You vary the pressure for ZnSn3O4 (P4mm) until its lattice parameter c comes to 8.414 Å within 0.050 Å. The calculations run in VASP with r2SCAN+rVV10. Only the settings 0, 1.5, 3, 4.5 and 6 GPa are available for runs.

The search begins at 1.5 GPa, which gives 8.955 Å.

So far the result is too high. We know that pressure usually shortens the lattice parameters. This tells us which side to search, and the next run uses 4.5 GPa, which gives 8.537 Å.

The last two runs, joined by a straight line, suggest about 5.4 GPa. The closest available choice is 6 GPa, and it yields 8.389 Å.

The value is within the tolerance, and the search ends after three runs.